# Cd2SeS (P3m1): setting minimum direct gap by strain along [0001] under uniaxial stress

Search over strain along [0001] under uniaxial stress for Cd2SeS (P3m1). Target minimum direct gap: 1.261 eV ± 0.007 eV. Method HSE06, program PySCF 2.15.1. The crystal structures used here had been relaxed with PBE. The available settings are 0, +1, +2 and +3 %, and no others can be run.

Starting at +1 %: 1.307 eV.

Result too high, direction unknown. At +2 %: 1.262 eV.

This result is close enough to 1.261 eV, and the search ends.